The electron affinity of SiSn (P-3m1) is to be brought to 3.397 eV, within 0.020 eV, by choosing the thickness of a hydrogen-capped film with (10-10) faces. LDA calculations in SIESTA are used. The geometries come from an earlier relaxation with HSE06. The possible settings are 3.7, 7.3, 11 and 14.7 Å. Values between them were not calculated.

The search starts at 11 Å. This gives 3.827 eV.

This lies above the target. To find the direction, a run at 14.7 Å follows. It yields 3.882 eV.

The direction was wrong. A run at 7.3 Å follows on the other side. The result is 3.727 eV.

The step went in the right direction but fell short. At 3.7 Å, further along, the value is 3.402 eV.

This is close enough to the target. The search took four runs in all.